The question here is which of 12 crystals that contain nitrogen has a band gap of 4.226 eV, within 0.200 eV, where the band gap is calculated with PBEsol+D3(BJ) in VASP one candidate at a time. The crystal structures used here had been relaxed beforehand with PBE. Below, each candidate is shown with its mean atomic mass, known beforehand.

```
candidate          mean atomic mass (u)
Al3BN4 (P-43m)                     18.5
In4SbAs2N (Pm)                     93.1
Si3N4 (P6_3/m)                     20.0
InAlN2 (P3m1)                      42.5
Al2InN3 (P3m1)                     35.1
Al2InP2N (P3m1)                    40.8
AlN (zinc blende)                  20.5
La2PN (R-3m)                       80.7
AlGa2As2N (I-4m2)                  55.0
AlB3N4 (P-43m)                     14.4
BN (zinc blende)                   12.4
GaAlN2 (P3m1)                      31.2
```

Among crystals that contain nitrogen, a higher mean atomic mass has mostly gone together with a smaller band gap in earlier results. We use this to choose the next candidate.

The search begins with Al3BN4, at 3.228 eV. Because the result is too low, we choose BN next, whose mean atomic mass of 12.4 u is lower. Its value is 4.271 eV. This is the crystal we were looking for, so the search ends here, after two runs.